I ask which of 13 crystals of space group Cmmm that contain palladium has a longitudinal speed of sound of 5.53 km/s, within 0.03 km/s, and calculate the longitudinal speed of sound for one candidate at a time with EAM in LAMMPS. From earlier calculations, the candidates have the mean nearest-neighbour distances shown here.

\begin{tabular}{lr}
\hline
candidate & mean nearest-neighbour distance (Å) \\
\hline
Co3Pd & 2.59 \\
Fe2PdPt & 2.62 \\
AuPd3 & 2.78 \\
Co2PdPt & 2.62 \\
CoNi2Pd & 2.57 \\
Fe2Ni2PdPt3 & 2.60 \\
Fe2CoPd & 2.60 \\
Co2NiPd & 2.58 \\
Ni2PdPt & 2.60 \\
Fe4Co3Pd & 2.47 \\
AgPd3 & 2.77 \\
CuPd3 & 2.71 \\
Fe7PdPt8 & 2.60 \\
\hline
\end{tabular}

Among crystals of space group Cmmm that contain palladium, a larger mean nearest-neighbour distance has mostly gone with a lower longitudinal speed of sound in earlier results. I let this guide which candidate to try.

CuPd3 comes first and gives 4.68 km/s. Since the result lies below the target, I choose a candidate with a smaller mean nearest-neighbour distance. It is Co2NiPd (2.58 Å), and the result is 5.05 km/s. The result stays under the target, so the next candidate should have a smaller mean nearest-neighbour distance. For Fe4Co3Pd, with 2.47 Å, I get 5.53 km/s. This crystal meets the target of 5.53 km/s, so the search ends here.